## Finding a crystal with the right volume per atom among crystals that contain nickel

Which of these 12 crystals that contain nickel has a volume per atom of 12.7 Å³, give or take 0.3 Å³? We go through them one by one, computing the volume per atom with PET-OMat-S in UPET 0.3.1.

Here is the mean atomic mass for each candidate, known before we start:

| candidate | mean atomic mass (u) |
|---|---|
| TiAlNi (Amm2) | 44.5 |
| Fe14CoNiN4 (I4/mmm) | 47.8 |
| Ni3Sn4 (C2/m) | 93.0 |
| Ni5Pt3Si8 (Cm) | 69.0 |
| LaGaNi4 (P-6m2) | 73.9 |
| Al2Ni2CuPt (P4mm) | 71.7 |
| Al3FeNi3Cu (P4mm) | 47.1 |
| NiGe (Pmmn) | 65.7 |
| Ti4Ni4Si3Ge (Pm) | 48.6 |
| Ni2BiBr (P-4m2) | 101.6 |
| Al4Ni3Ag (P4/mmm) | 49.0 |
| Al6Ni4CuPt (Pm) | 54.6 |

Among earlier results for crystals that contain nickel, those with a higher mean atomic mass mostly have a larger volume per atom, so that is what guides the choice here.

The first candidate is Fe14CoNiN4, with a volume per atom of 10.9 Å³. The value is too low. The next choice is therefore Al6Ni4CuPt, which has a higher mean atomic mass of 54.6 u, and its result is 12.7 Å³. So the search stops here, since this crystal is the one we were after, found after two runs.